Among 11 crystals of space group R3m, we search for one with a band gap of 5.497 eV within 0.100 eV, calculating each candidate separately with rSCAN in GPAW. Before these calculations, all structures were relaxed with a different method, PBEsol.

Already available for each candidate is its mean atomic mass, as listed here.

```
candidate  mean atomic mass (u)
KClO3                        25
Ga2SbP                       73
InGaZnO4                     45
Ga2O3                        37
ScInN2                       47
KVSe2                        62
ScAlN2                       25
CsGeI3                      117
ScGaN2                       36
VInC2                        47
CsGeCl3                      62
```

To guide the choice, we use a trend from earlier results for crystals of space group R3m: those with a higher mean atomic mass mostly have a smaller band gap.

We begin with Ga2O3 and obtain 2.523 eV. To bring the value up, the next candidate has a lower mean atomic mass: KClO3 (25 u). It returns 5.451 eV. With this crystal the search ends after two runs.